Among 12 point defects in crystals that contain germanium, which one has a maximum gap near the Fermi level of 2.90 eV? The tolerance is 0.10 eV. Candidates are calculated one after another with r2SCAN+rVV10 in the unnamed code. Earlier calculations provide one distance to the site's neighbours per candidate. The table lists these values.

| candidate | crystal structure | defect | mean distance to neighbours (Å) |
|---|---|---|---|
| La2MgGeO6 | R-3 | Bi-doped, cell of 70 atoms | 2.143 |
| GeSe | Pnma | 6.25% Pt | 2.435 |
| Ge2As2Te5 | P-3m1 | 12.5% Sn | 3.039 |
| BaGeB2O6 | R-3 | P-doped, cell of 40 atoms | 1.884 |
| Si2Ge | P3m1 | P-doped, cell of 54 atoms | 2.358 |
| Ge2SnPbSe4 | Pm | 12.5% Cl, +2.25% biaxial strain in the (001) plane | 2.914 |
| Ag2HgGeTe3S | Cm | Cl-doped, cell of 32 atoms | 2.628 |
| GeAs2Te4 | R-3m | 12.5% Bi | 3.080 |
| MgZnGeSnO6 | R3 | Al-doped, cell of 40 atoms | 1.869 |
| Si2Ge3Sn | Cm | B-doped, cell of 36 atoms | 2.174 |
| Ga4GeO8 | C2/m | S-doped, cell of 39 atoms | 2.289 |
| Ge4SnTe4Se | R3m | As-doped, cell of 30 atoms | 2.581 |

Earlier results indicate a rule for point defects in crystals that contain germanium. Those with a larger distance to the site's neighbours mostly show a smaller maximum gap near the Fermi level. The search relies on this rule.

The calculation for B-doped Si2Ge3Sn comes first. It yields 0.34 eV.

The value is below the target. The next candidate needs a smaller distance to the site's neighbours. Al-doped MgZnGeSnO6 has 1.869 Å and gives 2.93 eV.

This matches the target of 2.90 eV within the tolerance. It is the crystal that was sought.